Screening crystals that contain carbon by band gap

I wanted to find, among 13 crystals that contain carbon, one with a band gap of 6.55 eV give or take 0.20 eV. Each candidate was calculated in turn with mBJ in VASP. For the structures I used r2SCAN relaxations done in advance, with a different method from the one used here. I started from the mean atomic mass, which is known for all candidates:

```
candidate          mean atomic mass (u)
Si22SnC (P1)                         31
Li2CO3 (P6_3/mmc)                    12
TiC3O8 (C2)                          18
Na2CO3 (C2/m)                        18
Si7SnC8 (Cm)                         26
MnCO3 (R-3c)                         23
Si2GeC5 (Cm)                         24
CdCoC2O6 (R-3)                       29
ZnCO3 (R-3c)                         25
NiCO3 (R-3c)                         24
Si2CO6 (C2)                          18
ZrSiC2 (R3m)                         36
CaCO3 (Pnma)                         20
```

For crystals that contain carbon, earlier results show that those with a higher mean atomic mass mostly have a smaller band gap, so I used that to guide the choice. First I calculated Si2CO6 and got 8.76 eV. Since the value is too high, the next choice is Si2GeC5, whose mean atomic mass is higher at 24 u. The result is 2.04 eV. A straight line through the last two results puts the target at a mean atomic mass of about 20 u. Of the candidates left, CaCO3 comes nearest with 20 u, and it gives 6.69 eV. So this is the crystal I was looking for.